# Searching crystals of space group P-6m2 for a given elastic constant C11

This page records a search among 11 crystals of space group P-6m2 for an elastic constant C11 of 225.97 GPa (tolerance 10.00 GPa). Each candidate was calculated individually with PET-OMAD-S+D3(BJ) as implemented in UPET. The following table lists the mean nearest-neighbour distance of each candidate, taken from earlier calculations.

| candidate | mean nearest-neighbour distance (Å) |
|---|---|
| GaBAsN | 1.8911 |
| WMoTe2S2 | 2.5534 |
| Ca2BrCl3 | 2.6381 |
| Al2SeS | 2.3679 |
| WMoSe2S2 | 2.4465 |
| NaVSeS | 2.4828 |
| WMo3S8 | 2.3813 |
| AlBAsN | 1.8717 |
| AlB5P6 | 1.9365 |
| NaTaSeS | 2.5763 |
| AlGa3B4P4N4 | 1.8285 |

In earlier results for crystals of space group P-6m2, crystals with a larger mean nearest-neighbour distance have mostly shown a lower elastic constant C11. This observation is used to choose among the candidates. The value obtained for NaTaSeS, the starting candidate, is 163.78 GPa. As the result falls short of the target, the search moves to a smaller mean nearest-neighbour distance. The next candidate, WMoSe2S2 (2.4465 Å), yields 228.87 GPa. This crystal meets the target within the tolerance and is the one sought.